The question for Si3N4 (P6_3/m) is at which biaxial strain in the (11-20) plane its minimum direct gap reaches 4.37 eV, within 0.02 eV. We are answering it with PBE+D3(BJ) calculations in SIESTA. The available settings are 0, +0.75, +1.5 and +2.25 %, and nothing in between can be run.

The first run, at +1.5 %, gives 4.15 eV.

That is too low, and one run doesn't tell us which way to go, so we tried 0 % next. It gives 4.36 eV. That result falls inside the tolerance, which completes the search.